**Finding the share of In replaced by Ga that gives In2AsP (Pmn2_1) the wanted Debye temperature**

Here we search for the share of In replaced by Ga that gives In2AsP (Pmn2_1) a Debye temperature of 257.93 K, within 6.00 K. Each run is a calculation with PBEsol in the unnamed code. One practical point before we go on: calculations can be done only at 0, 25, 50, 75 and 100 %.

We start at 50 % and get 308.12 K.
The result is too high, but a single run does not show which way to move. A second run at 25 % gives 277.96 K.
With a straight line through the two latest results, we expect the target near 8 %. The nearest setting we have is 0 %, and there we get 258.29 K.
We have hit the target of 257.93 K closely enough, so no more runs are needed. In total the search took three runs.